Task: among 12 crystals that contain selenium, find one with a volume per atom of 29.834 Å³, within 0.200 Å³. Each candidate is calculated separately with rev-vdW-DF2 in VASP. The following table gives the mean atomic mass, which is known in advance for all candidates:

```
candidate    structure  mean atomic mass (u)
GeBi2Se4           R3m                 115.2
ScMnSe3           C2/m                  67.4
ZrWTeSe3          P3m1                 106.6
ZrSnSe4          P-3m1                  87.6
MoSn3Se6S2        P3m1                  82.5
WMo3Te7Se           Pm                 120.3
HfMoTe2Se2       P-6m2                 114.6
Hf2PtSe4S2        P3m1                 103.6
PbBi2Se4          R-3m                 134.4
Pb8Te2Se3S3         Pm                 140.4
Ga2SeS            Imm2                  62.6
TiSe5             Cmcm                  73.8
```

The choice is guided by earlier results for crystals that contain selenium, where a larger volume per atom is mostly found together with a higher mean atomic mass.

First, ZrSnSe4 is calculated, giving 25.780 Å³.

With the value below the target, PbBi2Se4 is chosen for its higher mean atomic mass of 134.4 u. It yields 29.063 Å³.

Since the result is too low, we pick a crystal with a higher mean atomic mass, namely Pb8Te2Se3S3 (140.4 u), and get 29.923 Å³.

Here the search ends, since this is the crystal we wanted.